We look for the pressure that brings the minimum optical phonon frequency of Co2Sn3Pb (Fmm2) to 106.5 cm⁻¹ (tolerance 0.8 cm⁻¹), using PBEsol in the unnamed plane-wave code. Runs are possible only at 0, 2, 4, 6 and 8 GPa.

A run at 0 GPa opens the search with 91.5 cm⁻¹.

The first run uses the setting at one end of the range and gives a value that is too low. Only settings on one side remain, so 4 GPa comes next. It gives 99.6 cm⁻¹.

A linear estimate places the target at about 7.4 GPa. Since 8 GPa is the nearest available setting, the next run uses it and gives 106.5 cm⁻¹.

The result is close enough to the target of 106.5 cm⁻¹. The search stops here.